The pressure that gives La2MnAlO6 (P4/mmm) a chosen lattice parameter c

Here, PBEsol calculations in VASP locate the pressure that gives La2MnAlO6 (P4/mmm) a lattice parameter c of 7.42 Å to within 0.01 Å. Only the settings 0, 4, 8 and 16 GPa are available for this search.

The initial setting is 0 GPa, and the result is 7.57 Å. The current value is too high. It is known that pressure usually shortens the lattice parameters. This points the search to 8 GPa, and the run there gives 7.48 Å. The last two runs, joined by a straight line, point to about 13.3 GPa. The search takes 16 GPa, the nearest available, and obtains 7.42 Å. This lies within the tolerance, so the search stops here.